We search 10 crystals of four elements for one with an effective hole mass of 1.7 mₑ, within 0.1 mₑ. Each candidate is calculated separately with AM05 in SIESTA. Before the calculations, the structures were relaxed with PBEsol. Here is the minimum direct gap of each candidate, taken from earlier calculations.

\begin{tabular}{lrr}
\hline
candidate & structure & minimum direct gap (eV) \\
\hline
Al2InSb2As & I-4m2 & 0.462 \\
MgAlGaO4 & Imma & 3.929 \\
ZnCdHgS3 & Imm2 & 0.885 \\
CsKAs2F12 & P-1 & 5.198 \\
Y2ScGaN4 & R-3m & 1.333 \\
TiSnPb2O6 & P4/mmm & 1.827 \\
Sr2NbGaO6 & P4/mmm & 1.428 \\
YSc3InN5 & R3m & 1.208 \\
GaIn2BAs4 & I-4 & 0.636 \\
Zn4TeSe2S & P3m1 & 0.491 \\
\hline
\end{tabular}

In crystals of four elements, a larger effective hole mass mostly goes with a larger minimum direct gap, according to earlier results. This guides the search.

We calculate Sr2NbGaO6 first and get 1.3 mₑ. That falls short. A larger minimum direct gap should help, so we take TiSnPb2O6 with 1.827 eV. It yields 0.5 mₑ. For TiSnPb2O6, the value moved away from the target. The minimum direct gap does not explain everything, so we keep searching. Since the result is too low, the next candidate has a larger minimum direct gap: MgAlGaO4, at 3.929 eV, giving 1.6 mₑ. This is the crystal we wanted. We stop here.